The task is to find which of 12 crystals of space group P-4m2 has a formation energy of -0.656 eV/atom, within 0.090 eV/atom. The formation energy is calculated for one candidate at a time with PBE in CP2K.

Earlier calculations give the following values of volume per atom for the candidates.

```
candidate   volume per atom (Å³)
TiSnO4                     11.15
YNbO4                      11.74
LuTaS4                     20.64
LuTaSe4                    24.23
Ta5NbSb2                   18.63
YGaP2                      26.09
ZnCdSe2                    26.83
NbBiO4                     12.94
NbVO4                      10.26
Hf2SiGeSe2                 18.67
Mg2SeS                     25.54
LuTaO4                     11.36
```

Within crystals of space group P-4m2, earlier results associate a larger volume per atom mostly with a higher formation energy, which guides the choice.

The first calculation, for Mg2SeS, gives -1.280 eV/atom. This is below the target, so a crystal with a larger volume per atom is taken next: ZnCdSe2, with a volume per atom of 26.83 Å³. It gives -0.667 eV/atom. The result agrees with the target of -0.656 eV/atom within the tolerance, and this crystal is therefore the one that was sought.